The question is which of 14 crystals that contain niobium has a formation energy of -3.15 eV/atom, within 0.10 eV/atom. It is answered by calculating the formation energy of the candidates one by one, with r2SCAN in GPAW. Each candidate has a known mean atomic mass, and these values are listed in the following table.

```
candidate,mean atomic mass (u)
TiNbCN (P3m1),41.70
Hf2TiNbSi8 (Pmm2),60.20
SrNbTlWO6 (F-43m),66.47
YNbN2 (P-6m2),52.46
Zr3Nb5Si8 (Pm),60.18
Ti9Nb (P-6m2),52.37
NbAg3 (Cu3Au type),104.13
ZrNbO4 (Pmn2_1),41.35
Ta3NbAs2P2 (Cm),105.94
TaNbMo6 (P4/mmm),106.19
NbO2 (I4_1/amd),41.63
HfNbRu2Mo4 (P4/mmm),107.17
TaNb4N5 (P-6m2),62.26
TiNbWSi6 (P2),54.79
```

In earlier results for crystals that contain niobium, crystals with a higher mean atomic mass mostly showed a higher formation energy. Candidates are therefore picked with this trend in mind.

The first candidate is TiNbCN, for which a formation energy of -1.16 eV/atom is obtained. The result lies above the target. For this reason ZrNbO4 is taken next, as its mean atomic mass is lower (41.35 u). A value of -3.19 eV/atom is obtained. The target, -3.15 eV/atom, is met within the tolerance, so the search ends with this crystal after two runs.